# Search over share of Ni replaced by Pt for the density of states near the Fermi level of Al3Ni2Ru (Cmmm)

At which share of Ni replaced by Pt does Al3Ni2Ru (Cmmm) have a density of states near the Fermi level of 0.379 states/eV per atom, within 0.005 states/eV per atom? To be answered by PBEsol calculations in VASP 6.6.1. Runs are available only at 0, 25, 50, 75 and 100 %.

First run at 100 % gives 0.314 states/eV per atom. Result of the first run is below the target. That run already sat at the limit of the range, so the search can only move one way. 75 % gives 0.367 states/eV per atom. The last step helped but did not reach the target, so 50 % is next. It gives 0.380 states/eV per atom. This is within the tolerance around the target of 0.379 states/eV per atom, so the search ends here after three runs.